The ionisation energy of films that contain aluminium: locating a crystal with a wanted value

The task is to find which of 13 films that contain aluminium has an ionisation energy of 5.8 eV, within 0.1 eV. For this, the ionisation energy of one candidate after another is calculated with LAK, using VASP. The structures were not relaxed in these calculations. They had already been relaxed with PBE. The table below gives the band gap for each candidate, as obtained in earlier calculations.

| candidate | crystal structure | film | band gap (eV) |
|---|---|---|---|
| Al4SbAsP2(010) | Cm | 10.1 Å | 1.2 |
| Al2BiAs(11-20) | P3m1 | 10.7 Å | 1.1 |
| LiAlO2(001) | P4_12_12 | 9.4 Å | 4.4 |
| Al2SbAs(11-20) | R3m | 12.7 Å | 1.2 |
| Al5SbAs3P(11-20) | R3m | 8.2 Å | 1.4 |
| LaAlO3(100) | I4/mcm | 10.8 Å | 4.3 |
| Al2Ga3N5(110) | – | 8 Å, Al at the surface | 2.0 |
| Sc2AlN3(001) | Immm | 9.2 Å | 1.2 |
| Al2InSbP2(010) | – | 12 Å, Sb at the surface | 0.7 |
| Al5B5As8P2(11-20) | – | 9 Å, P at the surface | 0.8 |
| AlPO4(001) | P2_1 | 13.5 Å | 5.0 |
| Al3Ga3Bi2SbAs3(010) | Cm | 12.8 Å | 0.9 |
| Al2GaAs2P(010) | Imm2 | 12.0 Å | 1.7 |

From earlier results it is known that, for films that contain aluminium, the ionisation energy is mostly higher when the band gap is larger. This rule, which is limited to films that contain aluminium, is followed here.

To begin with, the ionisation energy of Al2Ga3N5(110) is calculated. It is 5.6 eV. The result lies below the target. For this reason LiAlO2(001) is taken next, as its band gap is larger (4.4 eV). A value of 6.7 eV is obtained. The value is too high. The next candidate is therefore LaAlO3(100), whose band gap of 4.3 eV is smaller, and 6.5 eV is found for it. The search ends without a match. From the results obtained so far and the rule used to guide the search, the wanted crystal is expected to have a band gap between 2.0 eV and 4.3 eV, but none of the untried candidates falls in that range. The closest result, 5.6 eV, was obtained for Al2Ga3N5(110).